Screening crystals that contain boron by volume per atom

This search runs through 13 crystals that contain boron one by one. It stops at a volume per atom of 16.5 Å³, within 0.3 Å³. All calculations use PBEsol in CP2K. The mean atomic mass of all candidates is already at hand:

```json
[
  {"candidate": "MgB2", "structure": "P6/mmm", "mean atomic mass (u)": 15.3},
  {"candidate": "K2GaBO4", "structure": "F-43m", "mean atomic mass (u)": 27.8},
  {"candidate": "InBPN", "structure": "R3m", "mean atomic mass (u)": 42.7},
  {"candidate": "WMoSiB", "structure": "P3m1", "mean atomic mass (u)": 79.7},
  {"candidate": "Ti3SiB2", "structure": "P6_3/mmc", "mean atomic mass (u)": 32.2},
  {"candidate": "B2TeS2", "structure": "I4_1md", "mean atomic mass (u)": 42.7},
  {"candidate": "BP", "structure": "wurtzite", "mean atomic mass (u)": 20.9},
  {"candidate": "Al2In4B2Sb3As5", "structure": "P1", "mean atomic mass (u)": 79.7},
  {"candidate": "AlBAsN", "structure": "R3m", "mean atomic mass (u)": 31.7},
  {"candidate": "LuY2B6", "structure": "R-3m", "mean atomic mass (u)": 46.4},
  {"candidate": "B4Sb3As", "structure": "P-43m", "mean atomic mass (u)": 60.4},
  {"candidate": "Ti3PbB", "structure": "Pm-3m", "mean atomic mass (u)": 72.3},
  {"candidate": "Al5BN6", "structure": "P3m1", "mean atomic mass (u)": 19.1}
]
```

The choice is guided by earlier results for crystals that contain boron. There, a higher mean atomic mass usually means a larger volume per atom.

Candidate one is Ti3SiB2. Result: 12.9 Å³. The result is too low. Next is LuY2B6, with a higher mean atomic mass (46.4 u). It gives 11.6 Å³. The result for LuY2B6 moved away from the target. This goes against the rule of thumb. The mean atomic mass alone does not decide the outcome. To bring the value up, we choose a higher mean atomic mass. Ti3PbB has 72.3 u and gives 16.3 Å³. This crystal meets the target of 16.5 Å³. The search stops.